**Finding the biaxial strain in the (100) plane at which Cr2AlAs (P2_1) reaches a target density of states near the Fermi level**

At what biaxial strain in the (100) plane is the density of states near the Fermi level of Cr2AlAs (P2_1) 0.963 states/eV per atom, to within 0.010 states/eV per atom? We find out with PBEsol calculations in VASP. Runs are possible only at -3, -1.5, 0, +1.5 and +3 %.

Starting at 0 %, the calculation returns 0.918 states/eV per atom. That is too low. One run does not show which way to go, so a second run follows at -1.5 %. It gives 0.970 states/eV per atom. The result is close enough to the target of 0.963 states/eV per atom. The search stops here. Interpolation between the runs gives about -1.30 % for exactly 0.963 states/eV per atom.